### A search for volume per atom among crystals of three elements

Here we search 13 crystals of three elements for a volume per atom of 25.10 Å³, to within 0.70 Å³. Each candidate is calculated in turn with PBEsol, using VASP 6.6.1.

Here is the mean atomic mass of every candidate, which is known beforehand.

| candidate | structure | mean atomic mass (u) |
|---|---|---|
| LiTiCl5 | P4/mmm | 33.2 |
| NaPbI3 | cubic perovskite | 122.2 |
| SrCu2As2 | I4/mmm | 72.9 |
| Ga2SbP3 | P-6m2 | 59.0 |
| ScAlH6 | P1 | 9.7 |
| MgZn3O4 | Cmmm | 35.6 |
| Ga2AsN | R3m | 57.1 |
| Ga8Sb5P3 | R3m | 78.7 |
| Mg3BiSb | Cm | 80.7 |
| ZnSnN2 | P-4m2 | 53.0 |
| Al5Ga3N8 | Cm | 28.5 |
| LuIO | P4/nmm | 106.0 |
| BaCaF4 | P4/mmm | 42.2 |

In earlier results for crystals of three elements, a larger volume per atom mostly came with a higher mean atomic mass, so the mean atomic mass serves as a guide.

For the first candidate, MgZn3O4, the calculated volume per atom is 9.65 Å³.

Too low, so the next pick has a higher mean atomic mass. That is Ga8Sb5P3, at 78.7 u, and it comes out at 25.22 Å³.

This crystal fits the target, and the search ends here.